At what pressure does the mean nearest-neighbour distance of SnC (P6_3mc) come to 2.1462 Å, within a tolerance of 0.0030 Å? This is settled by calculations at the r2SCAN level in the unnamed plane-wave code. Calculations are, however, available only at 0, 4, 8, 12 and 16 GPa, so the answer must be drawn from these settings alone.

At 16 GPa, the calculation yields 2.1168 Å.

8 GPa is the setting taken next. The reasoning is straightforward: the value is at present too low, and pressure usually brings the atoms closer together. At 8 GPa the calculation gives 2.1468 Å.

The target of 2.1462 Å is reached at 8 GPa, with a value of 2.1468 Å, after two runs.

The runs, interpolated, suggest that 2.1462 Å itself corresponds to approximately 8.16 GPa.